At which share of Te replaced by Se does the density of Te (P3_121) reach 5.9 g/cm³, within 0.1 g/cm³? This is determined by calculations with r2SCAN+D3(BJ) in the unnamed plane-wave code. No settings other than 0, 16.7, 50, 83.3 and 100 % were considered in the calculations.

The first run, at 0 %, gives 6.2 g/cm³. The extreme setting used first gave too high a value. Consequently, only the settings on one side were left to be tried, and the run with 50 % followed, yielding 5.6 g/cm³.

The target is estimated at about 25 % by a straight line through the two latest runs. The nearest setting that can be used is 16.7 %, and it gives 6.0 g/cm³. The deviation from the target is within the tolerance. The search was therefore closed.